# Which of the crystals of space group R-3m has the wanted minimum direct gap

The task: find, among 13 crystals of space group R-3m, a crystal whose minimum direct gap equals 1.78 eV to within 0.09 eV. PBE+D3(BJ) calculations in VASP 6.6.1 handle one candidate at a time. Earlier calculations give the mean nearest-neighbour distance of each candidate, as the following table lists.

```
candidate  mean nearest-neighbour distance (Å)
Bi2S3                                     2.78
HgBr2                                     2.84
Al4C3                                     2.01
ZrIN                                      2.46
MgAl2S4                                   2.26
Bi2SeO2                                   2.46
InAgCl4                                   2.47
Y2Te2S                                    2.92
Bi2Se3                                    2.90
ZnGa2S4                                   2.28
CsNaF2                                    2.59
InCuCl4                                   2.25
Bi2Te3                                    3.10
```

We let earlier results guide the choice: for crystals of space group R-3m, the minimum direct gap is mostly smaller where the mean nearest-neighbour distance is larger. First we compute Bi2Se3 and find a minimum direct gap of 0.16 eV. The result falls short of the target. Next comes InAgCl4, whose mean nearest-neighbour distance is smaller at 2.47 Å, and it yields 1.56 eV. That is too low, so we take a crystal with a smaller mean nearest-neighbour distance: ZrIN, with 2.46 Å. It gives 1.78 eV. With this the target 1.78 eV is reached, and this crystal is our answer. The search uses three runs.